**Screening of crystals that contain sulfur for a target Debye temperature**

From 13 crystals that contain sulfur, a crystal with a Debye temperature of 302.70 K, within 6.00 K, was sought. Each candidate was calculated individually with MACE-MPA-0 in MACE 0.3.16. The volume per atom of each candidate, known from earlier calculations, is listed below.

| candidate | volume per atom (Å³) |
|---|---|
| AlInS3 (R32) | 20.0 |
| RbLiSO4 (P6_3) | 15.8 |
| CdPb3S4 (Pm-3m) | 25.8 |
| La2CdS4 (spinel) | 29.3 |
| ZrS2 (I-42d) | 30.8 |
| Ge4Se3S (Pm-3m) | 22.1 |
| GeSn2S3 (P-3m1) | 23.4 |
| NaW2S4 (P2/m) | 19.1 |
| Sn8Pb2Te8SeS (Cmmm) | 31.9 |
| Zn3Cd3SeS5 (P3m1) | 23.7 |
| Y2Se2S (P-6m2) | 30.4 |
| Cd4Te2SeS (Pm) | 32.1 |
| VCuS2 (P-3m1) | 14.5 |

The choice was guided by earlier results for crystals that contain sulfur, in which a larger volume per atom mostly went with a lower Debye temperature. The initial candidate, AlInS3, gave a Debye temperature of 338.41 K. Since the value exceeded the target, the next candidate had a larger volume per atom. This was Zn3Cd3SeS5 (23.7 Å³), which gave 243.76 K. From the last two results, a straight line indicated a volume per atom of about 21.4 Å³. Of the crystals not yet calculated, Ge4Se3S (22.1 Å³) was closest and gave 298.85 K. This crystal met the requirement, and the search ended after three runs.